**Screening crystals of four elements by formation energy**

To find which of 13 crystals of four elements reaches a formation energy of −1.1716 eV/atom (within 0.1000 eV/atom), I ran PBEsol in GPAW on one candidate after another. The mean atomic mass is already known for every candidate, as listed below.

| candidate | structure | mean atomic mass (u) |
|---|---|---|
| In4CuAuSn4 | C2 | 119 |
| GaTlSeS | Fmmm | 96 |
| Ti2NiSe2S2 | C2/m | 54 |
| In2Ni6CuAu3 | Pmm2 | 103 |
| Ru2Os2GeSn3 | P1 | 126 |
| Mg3Cd5SeS7 | P3m1 | 59 |
| LaAlAsP | P3m1 | 68 |
| Na2WGeSe6 | R3 | 78 |
| LuScBiP | P2_1/m | 115 |
| Ba3Ti2SnO9 | Cmmm | 51 |
| MgSiAsP | R3m | 40 |
| BaTiB2O6 | R-3 | 30 |
| KIn2AsC | P4mm | 71 |

I chose the next candidate using a trend from earlier results: for crystals of four elements, a higher mean atomic mass mostly means a higher formation energy.

The first run, on GaTlSeS, gives −0.5643 eV/atom. Since the value is too high, the next choice is Na2WGeSe6, whose mean atomic mass is lower at 78 u. The result is −0.4266 eV/atom. That result for Na2WGeSe6 goes against the trend, so the mean atomic mass alone doesn't decide it. I continued from this point. Since the value is too high, the next choice is Ti2NiSe2S2, whose mean atomic mass is lower at 54 u. The result is −1.1331 eV/atom. So this crystal is the answer, after three runs.